We search 10 crystals that contain sulfur for a crystal with a minimum direct gap of 1.117 eV, accepting deviations up to 0.100 eV. Each candidate is calculated separately with PBEsol in Quantum ESPRESSO.

The table below gives the known mean atomic mass of all candidates.

| candidate | structure | mean atomic mass (u) |
|---|---|---|
| GeSnTeS | R3m | 88 |
| BeSO4 | I-4 | 18 |
| CsCuS2 | Cmcm | 65 |
| NaNbS3 | R3c | 42 |
| Ca2SO | P4/mmm | 32 |
| Cd6TeSe3S2 | C2 | 92 |
| Sr2SeSO2 | R3m | 53 |
| Mg2Zn2Se3S | P3m1 | 56 |
| SrC2S2N2 | C2/c | 29 |
| BaS | rock salt | 85 |

Since earlier results for crystals that contain sulfur show a smaller minimum direct gap mostly accompanying a higher mean atomic mass, this relation serves as a guide in the search. The first candidate is Mg2Zn2Se3S, for which the minimum direct gap comes out as 1.784 eV. Because the last result is too high, we move to CsCuS2, whose mean atomic mass of 65 u is higher. The calculation yields 1.088 eV. With this value inside the tolerance, the crystal sought has been found, and the search ends after two runs.